Tuning the minimum direct gap of SiGeO4 (C2) by strain along [100] under uniaxial stress

This section describes a search for the strain along [100] under uniaxial stress that brings the minimum direct gap of SiGeO4 (C2) to 3.700 eV, with a tolerance of 0.020 eV. All runs use PBE in Quantum ESPRESSO 7.5. Calculations can be performed only at -1.2, 0, +1.2 and +2.4 %.

At 0 %, a value of 3.963 eV is obtained in the first run.

This value is above the target. Since the direction of the required change cannot be inferred from a single run, a second run is made at -1.2 %, which gives 4.046 eV.

To reverse the last change, which led away from the target, the next run is placed at +2.4 %. The result is 3.699 eV.

The target is thereby met within the tolerance, so no further runs are made.

All runs described above are listed in the table below in the order in which they were carried out.

```
strain (%),minimum direct gap (eV)
0,3.963
-1.2,4.046
2.4,3.699
```